**Selecting from crystals that contain ruthenium by Fermi velocity**

The task is to find which of 9 crystals that contain ruthenium has a Fermi velocity of 6.86 ×10⁵ m/s, within 0.08 ×10⁵ m/s. The Fermi velocity is calculated for one candidate at a time, with WC in Quantum ESPRESSO. The following table gives the volume per atom of every candidate, as found in earlier calculations.

| candidate | volume per atom (Å³) |
|---|---|
| TaRu3 (Cu3Au type) | 14.40 |
| TiRuSi2 (P4/mmm) | 13.37 |
| CoNiPdRu (Pmmm) | 12.46 |
| ZrRuSi2 (P4/mmm) | 14.94 |
| ScRu (CsCl type) | 15.94 |
| RuMoN2 (R-3m) | 9.70 |
| ZrRu (CsCl type) | 16.96 |
| NiPtRu2 (P3m1) | 13.26 |
| NiRu (P4/mmm) | 11.99 |

To decide which candidate to try, we rely on earlier results for crystals that contain ruthenium, in which those with a larger volume per atom mostly also have a higher Fermi velocity.

The search starts with ZrRuSi2, for which the result is 5.07 ×10⁵ m/s. That is too low, so the next candidate should have a larger volume per atom: ZrRu, with 16.96 Å³, which gives 6.89 ×10⁵ m/s. This crystal satisfies the target of 6.86 ×10⁵ m/s, which ends the search.